# Search for a specified mean nearest-neighbour distance among crystals that contain platinum

Which of 16 crystals that contain platinum has a mean nearest-neighbour distance of 2.375 Å, to within 0.020 Å? To answer this, the mean nearest-neighbour distance is calculated for individual candidates in turn, using HISS in the unnamed plane-wave code. The mean atomic mass of each candidate is already known and is listed below.

```
candidate     structure  mean atomic mass (u)
Pt3Re            I4/mmm                   193
Pt3Mo            I4/mmm                   170
AgPt3            I4/mmm                   173
Pd3PtSi4             Pm                    78
LiPt8            I4/mmm                   174
NiPt          CsCl type                   127
Ag5Pt3             R-3m                   141
Pd3PtSi8           C2/m                    62
Cd4CuPt          P4/mmm                   118
TiPtGe     half-Heusler                   105
PtSb2              Pa-3                   146
PtSi2              Pnnm                    84
Pt3W             I4/mmm                   192
AgPt3        Cu3Au type                   173
TiAlPt2          P4/mmm                   116
CuPt2            I4/mmm                   151
```

For crystals that contain platinum, earlier results indicate that the mean nearest-neighbour distance is mostly larger where the mean atomic mass is higher. This trend is used to select the next candidate. Starting with Pt3Mo, the calculation yields a mean nearest-neighbour distance of 2.714 Å. The result lies above the target, so Pd3PtSi4 is taken next because of its lower mean atomic mass of 78 u. It gives 2.419 Å. From a straight line through the previous two results, the target should lie at a mean atomic mass of about 64 u. The nearest remaining crystal, Pd3PtSi8 at 62 u, gives 2.382 Å. This is the crystal in question, and no further candidates are examined.